# Search over strain along [001] under uniaxial stress for a target transverse strain of Cs2PtCl6 (Fm-3m)

Wanted is the strain along [001] under uniaxial stress at which the transverse strain of Cs2PtCl6 (Fm-3m) comes to −0.252 %, give or take 0.050 %. The answer comes from calculations with PBE in SIESTA 5.4.2. Results can be obtained at -1.5, -0.75, +0.75 and +1.5 % only.

The search begins at −1.5 %, which gives 0.480 %. So far the value is too high. It is known that a crystal that is stretched in one direction usually shrinks across it. This points to +0.75 % as the next setting. The result is −0.240 %. This meets the target of −0.252 %. The search took two runs.